The question was at which share of Ca replaced by Ba the maximum gap near the Fermi level of CaF2 (fluorite) would come to 9.29 eV, with a tolerance of 0.02 eV. Calculations with HSE06 in the unnamed code were used to answer it. Only the settings 0, 6.25, 12.5 and 25 % were accessible to the calculations.

A first run was made at 6.25 %. It gave 9.24 eV. Because the value was too low and one run could not tell the direction, the next run was placed at 12.5 %. It gave 9.01 eV. The result moved further from the target, so the search switched direction to 0 %, giving 9.35 eV. The target of 9.29 eV lay between the results for 0 % and 6.25 %, but neither came within the tolerance. The closest was 6.25 %, with 9.24 eV. A straight line between the two results reached the target at about 3.4 %.